Target: a volume per atom of 30.62 Å³ for ThSbTe (P4/nmm), within 0.03 Å³. Calculations with r2SCAN in the unnamed code search over biaxial strain in the (001) plane. The search is limited to runs at 0, +0.5, +1 and +1.5 %.

The search starts at 0 % and gets 30.28 Å³. The value so far is too low. Since stretching a crystal usually gives it more volume, the next run uses +0.5 %, which gives 30.45 Å³. The last two runs, joined by a straight line, point to about +1.00 %. +1 % is the closest available and gives 30.63 Å³. That meets the target of 30.62 Å³ within tolerance. The search stops here, after three runs.